Sought is the strain along [100] under uniaxial stress at which Cs5RbBr6 (P2/m) has a volume per atom of 39.996 Å³, within 0.020 Å³. Calculations with PW91 in SIESTA 5.4.2 are used. Runs are restricted to -2.4, -1.6, -0.8 and 0 %, and no other settings can be used.

A first run is made at 0 %, giving 40.287 Å³.
It is known that stretching a crystal usually gives it more volume. With the current value too high, -1.6 % was therefore chosen next, and 39.998 Å³ was obtained.
Since the target is reached within the tolerance, the search is complete.